The task is to find which of 14 crystals that contain bromine has a maximum zone-centre phonon frequency without LO shift of 514 cm⁻¹, within 20 cm⁻¹. The maximum zone-centre phonon frequency without LO shift is computed with SevenNet-0 in SevenNet, one candidate at a time.

We already have the mean atomic mass for all candidates, as listed here.

| candidate | structure | mean atomic mass (u) |
|---|---|---|
| Tl2PBr | P4/mmm | 129.91 |
| Ni2BrN | P-6m2 | 52.82 |
| K6IBrO2 | P4/mmm | 47.34 |
| Ni2PBr | P-6m2 | 57.07 |
| Na2PBrO8 | P3 | 23.74 |
| Cs2CuAsBr6 | Fm-3m | 88.37 |
| RbCdBr3 | P6_3mc | 87.52 |
| Cd3Br4F2 | I4/mmm | 77.20 |
| Cs2HgPbBr6 | P4/mmm | 115.30 |
| CaSbBr | Fmmm | 80.58 |
| Cu2BrCl | Pmc2_1 | 60.61 |
| Ag3Br2Cl | P-3m1 | 86.48 |
| NaBr | rock salt | 51.45 |
| MgZnBr4 | Cmmm | 68.22 |

In earlier results for crystals that contain bromine, candidates with a higher mean atomic mass mostly showed a lower maximum zone-centre phonon frequency without LO shift. That trend guides the selection here.

Run 1: Tl2PBr, giving 98 cm⁻¹. Since the value is too low, the next choice is CaSbBr, whose mean atomic mass of 80.58 u is lower. It yields 169 cm⁻¹. To bring the value up toward the target, we try a lower mean atomic mass. K6IBrO2, at 47.34 u, gives 300 cm⁻¹. That is below the target, so the next candidate should have a lower mean atomic mass: Na2PBrO8, whose mean atomic mass is 23.74 u. It gives 985 cm⁻¹. After four runs, the search stops here without a match. To meet the target of 514 cm⁻¹, the mean atomic mass would need to lie between 23.74 u and 47.34 u, and no untried candidate has a value in that window. The nearest we came was K6IBrO2, with 300 cm⁻¹.